## Finding the strain along [0001] under uniaxial stress that gives ZnPbSeS (P3m1) a wanted volume per atom

The aim is to find the strain along [0001] under uniaxial stress at which ZnPbSeS (P3m1) has a volume per atom of 25.1 Å³, to within 0.1 Å³. Runs are made with rev-vdW-DF2 in VASP 6.6.1. The available settings are -3, -1.5, 0, +1.5 and +3 %. Runs at other values are not possible.

We start at 0 % and obtain 24.5 Å³.

The value so far is too low. Since stretching a crystal usually gives it more volume, the next setting should lie on the side that corrects this, so the next run uses +3 %. It gives 25.1 Å³.

That is close enough to the target 25.1 Å³, and the search ends after two runs.